**Search for a given electron affinity among single layers**

For 10 single layers, the electron affinity is calculated successively with r2SCAN in GPAW until one is found with a value of 5.09 eV, within 0.06 eV. Structural relaxation preceded these calculations and was performed with r2SCAN+D3(BJ). The table below lists the band gap of every candidate, taken from earlier calculations.

```
candidate  band gap (eV)
InTe               1.952
GaSe               2.590
MoS2               1.749
GaTe               1.850
Hf2TeSeS2          0.357
SnSe2              1.126
GaS                2.836
HfS2               1.655
BiSbTe2Se          0.932
Hf2SnS6            1.453
```

The choice of candidates rests on earlier findings for single layers, according to which their band gaps and electron affinities mostly vary in opposite directions.

The initial candidate, GaS, gives a value of 3.66 eV. The value lies below the target. The next candidate is therefore Hf2SnS6, with a smaller band gap of 1.453 eV, and its calculation yields 5.45 eV. A straight line through the last two results places the target at a band gap of about 1.731 eV. Among the remaining candidates, MoS2 comes nearest, with 1.749 eV, and gives 4.39 eV. Joining the last two results by a straight line indicates a band gap of roughly 1.554 eV for the target. The nearest remaining candidate is HfS2 (1.655 eV), which gives 5.06 eV. With this value the search is complete, as this crystal meets the requirement.